Adjustment of pressure to a target lattice parameter c in GeTeO4 (Cmmm)

Calculations with PET-MAD-S 1.6, carried out in UPET, are used to find the pressure at which GeTeO4 (Cmmm) has a lattice parameter c of 3.11 Å, to within 0.01 Å. At settings other than 0, 5, 10, 15 and 20 GPa, no runs could be done.

A first run is made at 20 GPa. It gives 3.05 Å.

It is known that pressure usually shortens the lattice parameters. With the current value too low, the search therefore moves to 15 GPa, where the result is 3.07 Å.

A straight line fitted through the two latest points meets the target near 5.0 GPa. The closest setting available, 5 GPa, yields 3.11 Å.

This result is close enough to the target of 3.11 Å, so the search stops here, after three runs in total.